# The Fermi velocity of crystals of the Cu3Au type and a search for a set value

Among 13 crystals of the Cu3Au type, we search for a Fermi velocity of 6.39 ×10⁵ m/s, with a tolerance of 0.20 ×10⁵ m/s. The Fermi velocity is calculated for one candidate after another, with r2SCAN in VASP. Before these calculations, the structures had been relaxed with a different method, PBE.

The table below gives the known mean atomic mass of every candidate.

| candidate | mean atomic mass (u) |
|---|---|
| FePt3 | 160 |
| Cd3Pd | 111 |
| Au3Pd | 174 |
| FeNi3 | 58 |
| NiW3 | 153 |
| Fe3Pd | 68 |
| LaBi3 | 191 |
| Zr3Al | 75 |
| Co3Ru | 69 |
| Co3Pd | 71 |
| Li3Fe | 19 |
| TaIr3 | 189 |
| FePd3 | 94 |

Among crystals of the Cu3Au type, a higher mean atomic mass mostly goes with a higher Fermi velocity. This is known from earlier results. It guided my choice. First we calculate FePt3. It gives 4.23 ×10⁵ m/s. Since the result is too low, we look for a higher mean atomic mass. TaIr3 has 189 u. Its result is 6.43 ×10⁵ m/s. This is within the tolerance. So this crystal is the one, found after two runs.